For Zr2HfNbO8 (P-4m2), the pressure is changed until the volume per atom is 10.410 Å³, within 0.030 Å³. All runs are done with PET-MAD-S 1.6 in UPET 0.3.1. Only the values 0, 4, 8 and 12 GPa can be sampled in the calculations.

We start at 0 GPa. The result is 11.001 Å³. The value so far is too high. We know that pressure lowers the volume per atom. The next run therefore used 8 GPa. It gave 10.592 Å³. A linear estimate from the last two runs puts the target near 11.6 GPa. The closest setting is 12 GPa. It gives 10.416 Å³. With 10.416 Å³ at 12 GPa, the target of 10.410 Å³ is met. In total, three runs were made.